## Tuning the density of Ti2VMoN4 (Cm) by biaxial strain in the (010) plane

For Ti2VMoN4 (Cm), the biaxial strain in the (010) plane is varied until the density is within 0.01 g/cm³ of 6.38 g/cm³. The runs use PET-MAD-S 1.6 in UPET. The available settings are limited to 0, +1.2, +2.4 and +3.6 %.

Starting at +3.6 %, the result is 6.30 g/cm³. So far the result is too low. It is known that stretching a crystal usually lowers its density. This points to +2.4 % as the next setting, and it gives 6.39 g/cm³. This run is within the tolerance. No further settings are tried. The exact target of 6.38 g/cm³ lies at about +2.53 % when interpolated between the runs.